Out of 11 crystals of space group Imm2, which one has a volume per atom of 23.77 Å³, to within 0.70 Å³? I calculated the candidates one by one with PET-OMat-S+D3(BJ) in UPET 0.3.1.

The table below lists the mean atomic mass of each candidate, which is known in advance.

\begin{tabular}{lr}
\hline
candidate & mean atomic mass (u) \\
\hline
Hf3Si3N8 & 52 \\
ZrTiPb2O6 & 65 \\
AlGa6InSb6As2 & 90 \\
Cd4HgSe5 & 105 \\
AlB3P4 & 23 \\
Ga3SbAsP & 73 \\
YScGaN3 & 41 \\
AuSi2P3 & 58 \\
Ga3As2P & 65 \\
Al2InSbAs2 & 73 \\
Cd5Te2Se3 & 105 \\
\hline
\end{tabular}

Earlier results for crystals of space group Imm2 suggest that a higher mean atomic mass usually goes with a larger volume per atom, and we use that to guide the choice. For the first calculation I took ZrTiPb2O6. The result is 13.55 Å³. Since the result is too low, I moved to a crystal with a higher mean atomic mass, namely Cd4HgSe5 (105 u), which gives 28.87 Å³. Fitting a straight line to the last two results suggests a mean atomic mass of about 92 u. Among the remaining candidates, AlGa6InSb6As2 (90 u) is nearest, and it gives 28.18 Å³. The value is above the target. A crystal with a lower mean atomic mass is needed, so I took Ga3SbAsP (mean atomic mass of 73 u), and it gives 23.84 Å³. This crystal matches the target within tolerance, which ends the search.